Calculations with PBE in GPAW are performed on one candidate at a time to find which of 8 crystals that contain boron has a longitudinal speed of sound of 8.92 km/s, within 0.20 km/s.

The table below lists the known mean atomic mass of each candidate.

```
candidate    structure  mean atomic mass (u)
Ti2MoB6           R-3m                    29
BN         zinc blende                    12
ZrTa2B6           R-3m                    58
TiMo2B6           R-3m                    34
NbMo2B6           R-3m                    39
TaB2            P6/mmm                    68
VB2             P6/mmm                    24
In2BP3           I-4m2                    56
```

Earlier results indicate that, within crystals that contain boron, the longitudinal speed of sound mostly falls as the mean atomic mass rises: those with a higher mean atomic mass have a lower longitudinal speed of sound. The search was directed on this basis. The first crystal examined is In2BP3, and its longitudinal speed of sound is 5.45 km/s. The value is too low, and TiMo2B6, having a lower mean atomic mass of 34 u, is therefore examined. It gives 9.04 km/s. This crystal meets the target within the tolerance and is thus the one being looked for.